The task is to find, among 11 crystals that contain aluminium, a crystal whose minimum direct gap is 3.8 eV to within 0.1 eV. Candidates are computed one by one with WC in SIESTA 5.4.2. We take the structures as relaxed with PBE, a separate method from the one behind the tabulated values.

For each candidate the mean atomic mass is known in advance, as shown in the following table.

```
candidate	mean atomic mass (u)
LaScAl2O6 (R32)	33.4
GaAlSb2 (R3m)	85.1
AlIn5N6 (P31m)	57.1
AlIn3O6 (R3)	46.7
Al2Ga3Sb5 (I-4m2)	87.2
Al6AsP5 (Cm)	32.6
Al2GaInO6 (R3)	33.5
Al2Ga3As5 (I-4m2)	63.8
Lu4NbAlO10 (Cc)	61.2
LuAl3O6 (R3)	35.2
AlGa2P3 (P3m1)	43.2
```

Earlier results for crystals that contain aluminium show that those with a higher mean atomic mass mostly have a smaller minimum direct gap. This guides the choice of the next candidate.

The search begins with Al2Ga3Sb5, which gives 0.2 eV.

To bring the value up, we pick AlGa2P3, whose mean atomic mass of 43.2 u is lower. This yields 1.8 eV.

Too low. The next candidate, LaScAl2O6, has a lower mean atomic mass (33.4 u) and gives 3.8 eV.

That matches 3.8 eV within the tolerance, so this crystal is the one sought, found after three runs.